# Matching a target density among crystals that contain scandium

This brief searches 10 crystals that contain scandium for one whose density is 4.70 g/cm³, to within 0.10 g/cm³. Each candidate is calculated in turn with SevenNet-0, using SevenNet. The candidates and their known values of the mean atomic mass are given below.

```
candidate             mean atomic mass (u)
Lu3ScS4 (Pm-3m)                      87.26
Sc3InN4 (C2/m)                       38.21
ScTaO4 (C2/m)                        48.32
YScAlN3 (I4mm)                       33.81
Y2Sc2ZrHfO10 (Cm)                    43.59
YScN2 (C2/m)                         40.47
ScZn4AlO7 (P6_3/mmc)                 34.27
Ba2ScNbO6 (Fm-3m)                    50.85
Sc2SeSO (P6_3mc)                     43.39
ScAlBi2O6 (R3)                       58.59
```

Earlier results for crystals that contain scandium show that those with a higher mean atomic mass mostly have a higher density. This guides the choice of candidates.

The first candidate is YScN2, and its density comes out as 5.09 g/cm³.

Since the value is too high, we turn to ScZn4AlO7, with a lower mean atomic mass of 34.27 u. The result is 4.84 g/cm³.

The result lies above the target. The next candidate therefore has a lower mean atomic mass: YScAlN3, at 33.81 u, which gives 4.69 g/cm³.

This crystal meets the target within the tolerance, which ends the search after three runs.